Among 12 crystals of space group Pm-3m, we are looking for one with a Debye temperature of 177.64 K, within 20.00 K. We compute the Debye temperature for one crystal after another, using PET-OMAD-S in UPET. Earlier calculations give us the volume per atom of every candidate, as listed here:

| candidate | volume per atom (Å³) |
|---|---|
| Ba3SrCl8 | 30.7 |
| Ca4S3O | 20.5 |
| Y4SbP3 | 23.8 |
| CaZn3O4 | 10.7 |
| Li4BrCl3 | 17.2 |
| Zr3TaC4 | 12.2 |
| GaCu3N | 12.0 |
| ScAl3N4 | 9.2 |
| Na4I3Cl | 30.6 |
| Rb4Br3F | 37.0 |
| Hf3TaC4 | 11.8 |
| Ti3TaC4 | 10.2 |

We can use a trend from earlier results: among crystals of space group Pm-3m, when the volume per atom goes up, the Debye temperature mostly goes down. So when the Debye temperature should be lower, we pick a candidate whose volume per atom is larger.

We begin with Y4SbP3. The calculation gives 366.77 K.

The result exceeds the target. The next choice, Na4I3Cl, has a larger volume per atom of 30.6 Å³ and gives 178.09 K.

That matches the target of 177.64 K, and we can stop after two runs.